## Searching among crystals of space group Ama2 for a prescribed band gap

Among 15 crystals of space group Ama2, a crystal with a band gap of 3.94 eV within 0.10 eV is sought. The candidates are calculated one after another with PBE in Quantum ESPRESSO 7.5. As a starting point, the formation energy of each candidate, as determined in earlier calculations, is shown below.

```
candidate   formation energy (eV/atom)
BaMgTe2O7                        -1.71
BaMgS2O7                         -1.70
GaInAg2S4                        -0.40
Nb2VSn                           -0.11
GaInAg2Se4                       -0.37
ZnGa2S4                          -0.72
Al2PbO4                          -2.47
TiW3                              0.05
TaNbN2                           -1.16
HfWN2                            -0.95
SnPb2S4                          -0.45
Ga2PbO4                          -1.65
BaMgSe2O7                        -1.48
SnPb2Se4                         -0.43
Ca2SnS4                          -1.34
```

Earlier results indicate that, within crystals of space group Ama2, the band gap mostly falls as the formation energy rises: those with a higher formation energy have a smaller band gap. The search was directed on this basis. The search is begun with SnPb2Se4, giving 1.28 eV. This result is too low, so a crystal with a lower formation energy is taken next: BaMgTe2O7, with a formation energy of -1.71 eV/atom. It gives 1.82 eV. The value is too low, and Al2PbO4, having a lower formation energy of -2.47 eV/atom, is therefore examined. It gives 3.97 eV. This crystal meets the target within the tolerance and is thus the one being looked for.